The question is at which share of Se replaced by S the in-plane Young's modulus of Al2TeSe (single layer) equals 62.47 N/m, to within 0.20 N/m. It is answered by PBEsol calculations carried out in VASP. Runs are available only at the following settings: 0, 33.3, 66.7 and 100 %.

Run 1, at 66.7 %: 64.81 N/m. This is above the target. One run does not show in which direction to move, so a second run is made at 33.3 %. It gives 63.72 N/m. Moving further in the same direction, to 0 %, gives 62.48 N/m. The result agrees with the target of 62.47 N/m within the tolerance. The search is complete after three runs.